The minimum direct gap of Zn2Cd2SeS3 (P3m1) as a function of strain along [1-100] under uniaxial stress: search for the target value

The strain along [1-100] under uniaxial stress at which the minimum direct gap of Zn2Cd2SeS3 (P3m1) reaches 0.657 eV within 0.006 eV is sought. It is determined by PBEsol calculations with GPAW. Only 0, +1.2, +2.4 and +3.6 % are supported as settings for new runs.

The calculation at 0 % yields 0.674 eV. A result above the target was obtained at the very first setting, which lay at one end of the range. Only one direction was therefore left open, and +2.4 % was run next, giving 0.613 eV. A straight line through the last two runs reaches the target at about +0.7 %. The nearest available setting is +1.2 %, which gives 0.644 eV. The target of 0.657 eV is bracketed by the adjacent settings 0 % and +1.2 %, neither of which is close enough. The best available result is therefore 0.644 eV, from +1.2 %. A straight line between the two results reaches 0.657 eV at approximately +0.7 %.